The question is which of 11 crystals that contain magnesium has a basal-plane lattice thermal conductivity at 300 K of 24.1 W/(m K), within 0.8 W/(m K). Candidates were calculated one after another with r2SCAN using VASP.

For all candidates, the mean atomic mass is known in advance, as listed below.

| candidate | structure | mean atomic mass (u) |
|---|---|---|
| Mg2ZnO3 | I4/mmm | 27.00 |
| Cs2Mg2SbP | P4mm | 77.86 |
| Rb2Mg2SbP | P4mm | 62.05 |
| MgZnTe2 | P-4m2 | 86.22 |
| LiMgSb | P6_3mc | 51.00 |
| MgScNO | P4/mmm | 24.82 |
| MgO | R-3m | 20.15 |
| MgCdSe2 | P-4m2 | 73.66 |
| MgGa2Se4 | I-42m | 68.52 |
| Mg3ZnSi2O8 | R-3m | 23.03 |
| K2Mg2SbP | P4mm | 46.59 |

In the search, use was made of the tendency, seen in earlier results for crystals that contain magnesium, of a higher mean atomic mass to go mostly with a lower basal-plane lattice thermal conductivity at 300 K. The calculation for MgScNO, taken first, gave 27.1 W/(m K). This result is too high, so a candidate with a higher mean atomic mass was taken next: Mg2ZnO3, with a mean atomic mass of 27.00 u. It gave 23.9 W/(m K). The search was accordingly concluded, this crystal being the one that was looked for.